Selecting among crystals of space group P4/mmm that contain oxygen by elastic constant C13

This search covers 11 crystals of space group P4/mmm that contain oxygen. The target elastic constant C13 is 45.4 GPa, with a tolerance of 5.0 GPa. One candidate at a time is calculated with MACE-MPA-0, using MACE. We already have the volume per atom of each candidate from earlier calculations. The values are as follows.

```
candidate   volume per atom (Å³)
CaTiTeO2                  18.267
BaSn2PbO6                 14.329
BaRuSO2                   16.901
MgZn3O4                   10.073
SrCaCd2O4                 15.435
SrZrAl2O6                 10.315
Ba2VSbO6                  14.048
BaSrCuTeO2                21.105
GaCuO2                    10.473
Hf2Ag2O5                  14.982
InPbO2                    16.995
```

Earlier results for crystals of space group P4/mmm that contain oxygen help here. In them, volume per atom and elastic constant C13 mostly move in opposite directions. The choice of candidate follows from this.

The first crystal tried is MgZn3O4. The result is 139.3 GPa. The result is too high. The search moves to a larger volume per atom. The next candidate is BaRuSO2, at 16.901 Å³. It yields 63.2 GPa. A linear estimate suggests a volume per atom of about 18.498 Å³. No remaining candidate is closer to this than CaTiTeO2, at 18.267 Å³. The calculation gives 8.3 GPa. Drawing a straight line through the two latest results gives a volume per atom of about 17.344 Å³. The nearest candidate left is InPbO2, with a volume per atom of 16.995 Å³. Its result is 45.9 GPa. The value meets the target of 45.4 GPa. The search ends with this crystal.